## A search among films with (10-10) faces for a prescribed surface energy

The question addressed is which of 11 films with (10-10) faces reaches a surface energy of 2.1 J/m², within 0.1 J/m². The surface energy is obtained candidate by candidate from PET-MAD-S 1.6 calculations in UPET 0.3.1. The mean nearest-neighbour distance of each candidate is known from earlier calculations and is listed below.

```
candidate          crystal structure    film  mean nearest-neighbour distance (Å)
Mg(10-10)                        hcp   5.5 Å                                 3.10
Al5InN6(10-10)                  P31m   4.8 Å                                 1.83
CdAuSn2(10-10)                 P-3m1  11.7 Å                                 2.81
Ru(10-10)                        hcp  18.8 Å                                 2.62
PtIr(10-10)                     R-3m   4.0 Å                                 2.61
Zr3CN2(10-10)                  P-3m1   8.5 Å                                 2.16
AuSn(10-10)                NiAs type   7.6 Å                                 2.79
La2CdPd4Pb(10-10)              P-3m1   8.1 Å                                 2.78
AlGa5N6(10-10)                  P31m  14.4 Å                                 1.90
CsCdBr3(10-10)              P6_3/mmc   6.6 Å                                 2.95
AlN(10-10)                  wurtzite   8.1 Å                                 1.82
```

For films with (10-10) faces, earlier results indicate that the surface energy is mostly lower where the mean nearest-neighbour distance is larger. This trend is used to choose the next candidate.

Starting with Mg(10-10), one obtains a surface energy of 0.7 J/m².

Since the result is too low, the search moves to a smaller mean nearest-neighbour distance. The candidate PtIr(10-10), whose mean nearest-neighbour distance is 2.61 Å, gives 2.1 J/m².

This result matches the target within the tolerance, so the crystal is the one being looked for. The search required two runs.